Which of the crystals that contain caesium has the wanted band gap

Among 12 crystals that contain caesium, the question is which has a band gap of 2.01 eV, within 0.10 eV. To answer it, candidates are calculated in turn with WC in PySCF 2.15.1. Before these calculations, the structures had been relaxed with another method, PBE.

The mean atomic mass of each candidate is already known and is listed in the table below.

| candidate | structure | mean atomic mass (u) |
|---|---|---|
| Cs2HfCl6 | Fm-3m | 73 |
| CsGeBr3 | R3m | 89 |
| Cs2GePbBr6 | I4/m | 103 |
| Cs2Cd2I3Cl3 | P-4m2 | 98 |
| CsKSnCl6 | F-43m | 56 |
| Cs2PbCl6 | Fm-3m | 76 |
| CsNaS | P4/nmm | 63 |
| CsKBr2 | R-3m | 83 |
| Cs4TaBiCl12 | R-3m | 75 |
| CsNaTe | P4/nmm | 94 |
| Cs2GeCl6 | Fm-3m | 61 |
| CsGeBr3 | I4/mcm | 89 |

For crystals that contain caesium, previous results suggest a simple guide: where the mean atomic mass is higher, the band gap is mostly smaller. The candidates are picked with this in mind. First calculated is Cs2HfCl6, and the result is 4.19 eV. Because this is too high, we try Cs2Cd2I3Cl3, which has a higher mean atomic mass (98 u), and obtain 0.16 eV. That is too low, so the next candidate has a lower mean atomic mass: Cs4TaBiCl12, with 75 u. It gives 1.05 eV. No crystal was found. Taken together, the computed values and the search rule indicate that the wanted mean atomic mass lies between 73 u and 75 u. None of the candidates not yet computed falls there. Of the crystals computed, Cs4TaBiCl12 came closest, with 1.05 eV.